**Share of F replaced by H as a means of setting the mean nearest-neighbour distance of NaF (rock salt)**

Using GPAW and r2SCAN+D3(BJ), a series of runs was performed on NaF (rock salt) to locate the share of F replaced by H at which its mean nearest-neighbour distance equals 2.29 Å within 0.01 Å. Results can be obtained at 0, 25, 50, 75 and 100 %, but not at intermediate or further settings.

The first run, at 100 %, gives 2.37 Å. The value from the first run, taken at an end of the range, was too high. Since the search cannot go further in that direction, it proceeds to 50 %, where the value is 2.32 Å.

According to a straight line through the last two values, the target should be met at roughly 20 %. The run at 25 %, the nearest setting available, gives 2.31 Å. Moving in the same direction, the search continues at 0 %, as the previous step fell short. The result is 2.29 Å. The tolerance is satisfied with this run, which concludes the search after four runs.